### Using strain along [010] under uniaxial stress to adjust the volume per atom of Mg3ZnO4 (Cmmm)

Calculations with PET-OMat-S in UPET 0.3.1 are used to answer one question: at which strain along [010] under uniaxial stress does Mg3ZnO4 (Cmmm) reach a volume per atom of 9.754 Å³, within 0.004 Å³? The available settings are limited to -2.4, -1.6, -0.8 and 0 %. Other settings cannot be computed.

We start at 0 %. The result is 9.782 Å³. Here the result is too high. Since stretching a crystal usually gives it more volume, we can tell where to look rather than guess. The next run uses -1.6 %, and it yields 9.724 Å³.

Drawing a straight line through the last two results, we expect the target near -0.77 %. We run at -0.8 %, the closest setting available, and obtain 9.752 Å³. This meets the target of 9.754 Å³ within the tolerance. The search took three runs.